For ZnO (wurtzite), which pressure gives a transverse speed of sound of 2.477 km/s, to within 0.020 km/s? Calculations with PBEsol, run in Quantum ESPRESSO, will tell us. The set of available settings is limited to 0, 4, 8 and 12 GPa.

A first run at 0 GPa yields 2.624 km/s. At the extreme setting the value is too high. With no setting further out to try, the search has to continue on the opposite side, and 8 GPa is the next candidate. Its result is 2.316 km/s. A linear estimate from the last two runs puts the target at about 3.8 GPa. The nearest setting we can use is 4 GPa, giving 2.475 km/s. This is within the tolerance, so the search stops here.